The goal is to find, among 13 crystals of space group Cmmm, a crystal whose Young's modulus is 242.25 GPa to within 9.00 GPa. The Young's modulus was computed with MACE-MPA-0 in MACE, candidate by candidate. The table below lists the volume per atom of each candidate, as known from earlier calculations.

```
candidate  volume per atom (Å³)
TiAl2W                     15.6
ZrGeO4                     11.5
In3Ni2Au                   19.4
TaNb2P3                    15.9
Ni3Ag                      12.6
Ti2TaCrC4                   9.9
HfTiNbN3                   10.8
Pt2PbO3                    16.0
TaRuO4                     11.6
Ir2RuWO8                   11.3
ErWO4                      13.3
Zr3HfN4                    12.1
MnPbO4                     12.3
```

What helps here is that, in earlier results for crystals of space group Cmmm, a larger volume per atom has mostly come with a lower Young's modulus. So the volume per atom can guide which one to check.

First up: Pt2PbO3, with a Young's modulus of 67.04 GPa. Too low means going to a smaller volume per atom. For ZrGeO4 (volume per atom 11.5 Å³) the result is 248.39 GPa. It's within the tolerance, so this is the one. Total: two runs.